For GaInSb2 (R3m), a density of 5.41 g/cm³ is wanted, with a tolerance of 0.01 g/cm³. The strain along [0001] under uniaxial stress is changed from run to run, and the density is calculated each time with PBE in VASP 6.6.1. The choice of settings is limited, since a run can be set up only at -2.4, -1.2, 0, +1.2 and +2.4 %.

The first run is made at −1.2 %, and a value of 5.38 g/cm³ is obtained. The result obtained so far is too low. This can be corrected by using the fact that stretching a crystal usually lowers its density. On that basis −2.4 % is chosen, giving 5.41 g/cm³. The required accuracy has been reached, and the search is finished with two runs.